Biaxial strain in its plane as a means to set the minimum direct gap of WSeS (single layer)

Using VASP 6.6.1 with HSE06, we search for the biaxial strain in its plane that brings the minimum direct gap of WSeS (single layer) to 2.487 eV within 0.020 eV. Before these calculations, each structure was relaxed with PBEsol. Calculations are available only at -1.5, -0.75, 0, +0.75 and +1.5 %.

Starting at 0 % gives 2.352 eV.

The result lies below the target. To find the direction, we calculate at +0.75 % and obtain 2.230 eV.

From a straight line through the last two points, the target lies near −0.83 %. The run at −0.75 %, closest to it, yields 2.480 eV.

This is within tolerance, and the search ends.

Below, each run is listed in the order in which it was made.

\begin{tabular}{lr}
\hline
strain (\%) & minimum direct gap (eV) \\
\hline
0 & 2.352 \\
0.75 & 2.230 \\
-0.75 & 2.480 \\
\hline
\end{tabular}